The question is at what pressure the band gap of MgSiO3 (Cm) reaches 2.668 eV, to within 0.030 eV. It is answered by calculations with r2SCAN in GPAW. Runs can only be done at 0, 2.5, 5 and 10 GPa. Nothing in between is available.

At 0 GPa the calculation returns 2.272 eV.
As the opening run used the end-most setting and the result was too low, the search can only go one way from here. 2.5 GPa gave 2.687 eV.
Inside the tolerance, so no further runs are needed. Two runs in all.
If one interpolates between the runs, the setting for exactly 2.668 eV comes out near 2.39 GPa.